**The pressure required for a chosen lattice parameter b in Al3BSb4 (Pmm2)**

In this exercise, the pressure is varied until the lattice parameter b of Al3BSb4 (Pmm2) equals 5.419 Å within 0.005 Å. The values are calculated with CHGNet 0.3.0 using the chgnet package. The search is restricted to the settings at which runs can be performed, namely 0, 1.5, 3 and 4.5 GPa.

The first run, at 3 GPa, gives 5.395 Å. As the value found so far is too low and pressure usually shortens the lattice parameters, the search continues with 0 GPa. The result at this setting is 5.486 Å. The results at 0 GPa and 3 GPa lie on either side of the target, so we choose 1.5 GPa, which lies between them. This gives 5.418 Å. This agrees with the target within the tolerance, and the search concludes.